Which strain along [001] under uniaxial stress gives ZrHfTe2Se2 (Pm) a mean nearest-neighbour distance of 2.706 Å, within 0.001 Å? This is determined with LDA in SIESTA. Calculations can be run at -2.4, -1.6, -0.8 and 0 % only.

At 0 % the result is 2.712 Å. The current value is too high. It is known that stretching a crystal usually moves its atoms apart. The next setting is therefore −0.8 %, giving 2.709 Å.

The last two runs, joined by a straight line, put the target at about −1.60 %. The run at −1.6 %, nearest available, gives 2.706 Å. The result is within the tolerance, and the search stops.